Calculations with SevenNet-0 in SevenNet 0.13.0 are used to search 8 crystals of space group Immm for one with a formation energy of -1.302 eV/atom, within 0.060 eV/atom. Only one candidate is calculated at a time. Earlier calculations provide the mean nearest-neighbour distance for every candidate, as given in the following table.

```
candidate  mean nearest-neighbour distance (Å)
Y2TaP3O                                  2.422
Y2TaAs3O                                 2.477
CuBiO2                                   1.936
HfSi2GeO8                                1.842
TiSi2SnO8                                1.841
Fe2NiCu2                                 2.457
Ca2MgF6                                  2.235
Y2TaN3O                                  2.069
```

For crystals of space group Immm, earlier results indicate that the formation energy is mostly higher where the mean nearest-neighbour distance is larger. This trend is used in choosing the next candidate.

For Ca2MgF6, taken first, the formation energy comes out as -3.693 eV/atom.

As the result is too low, Y2TaAs3O is taken next, its mean nearest-neighbour distance of 2.477 Å being larger. The calculation gives -1.333 eV/atom.

This result is within the tolerance of the target, so the search among the crystals is complete.